# Picking one of the crystals that contain gallium by its band gap

We want to find, among 11 crystals that contain gallium, one whose band gap is 1.25 eV to within 0.07 eV. Each candidate is calculated in turn with PBE in SIESTA 5.4.2. These calculations start from structures that had already been relaxed with PBEsol. Below, each candidate is shown with its mean atomic mass, known beforehand.

| candidate | mean atomic mass (u) |
|---|---|
| Ga2Au (antifluorite) | 112 |
| Al2Ga3AsP4 (Cm) | 46 |
| Ga4Te3Se3 (C2) | 90 |
| Al3Ga4InSb6As2 (Pm) | 85 |
| YAl2Ga2InP6 (Cm) | 49 |
| LiTaGaP3 (Ama2) | 58 |
| Ga4Mo (Immm) | 75 |
| AlGa2Sb2P (P3m1) | 73 |
| Al2GaAsP2 (Imm2) | 43 |
| AlGa2BiO6 (Cm) | 47 |
| GaAlN2 (Pm) | 31 |

To pick candidates, we rely on what earlier results for crystals that contain gallium show: those with a higher mean atomic mass mostly have a smaller band gap.

A first calculation for Al3Ga4InSb6As2 gives a band gap of 0.18 eV.

Because the result is too low, we choose LiTaGaP3 next, whose mean atomic mass of 58 u is lower. Its value is 0.00 eV.

For LiTaGaP3 the result went away from the target despite its mean atomic mass, a reminder that the rule of thumb is only rough. The search continues. Because the result is too low, we choose Al2GaAsP2 next, whose mean atomic mass of 43 u is lower. Its value is 1.46 eV.

Fitting a straight line through the two most recent results gives a mean atomic mass of about 45 u, and the nearest remaining candidate, Al2Ga3AsP4 at 46 u, yields 1.50 eV.

The value for Al2Ga3AsP4 moved against the expected direction, so the mean atomic mass is not all that counts here. We proceed with the remaining candidates. Because the result is too high, we choose YAl2Ga2InP6 next, whose mean atomic mass of 49 u is higher. Its value is 1.29 eV.

This is the crystal we were looking for, so the search ends here, after five runs.